A search by density among crystals that contain phosphorus

Which of these 12 crystals that contain phosphorus has a density of 4.693 g/cm³, within 0.070 g/cm³? Each candidate is calculated in turn, with PBE in SIESTA. The table gives the mean atomic mass, known for all candidates.

```
candidate            mean atomic mass (u)
GaP (rock salt)                        50
Al4AsP3 (P-43m)                        34
Al5In3Sb4As2P2 (Cm)                    74
GaInAsP (P3m1)                         73
Ta5NbP6 (P-6)                          99
BaPO3 (P2_1/c)                         43
In3As2P (C2)                           88
Al3SbAsP (Cm)                          51
AlInAsP (Pmm2)                         62
AlIn5SbAs3P2 (P1)                      84
Ga4AsPN2 (Pmm2)                        52
Al2Ga5As5P2 (R3m)                      60
```

In crystals that contain phosphorus, the density is mostly higher where the mean atomic mass is higher. Earlier results show this, and we use it to choose.

The first candidate is Al4AsP3. Its density comes out at 2.635 g/cm³.

The last result is too low. So a crystal with a higher mean atomic mass is next: Al2Ga5As5P2, with 60 u. It gives 4.266 g/cm³.

By a linear estimate the target lies at a mean atomic mass near 67 u. Among those left, AlInAsP is closest (62 u). Its result: 4.075 g/cm³.

With AlInAsP the result got worse, not better. So the mean atomic mass is not the whole story. The search continues. Since the result is too low, the next candidate has a higher mean atomic mass. This is GaInAsP, with 73 u. Its result: 4.723 g/cm³.

GaInAsP reaches the target with 4.723 g/cm³.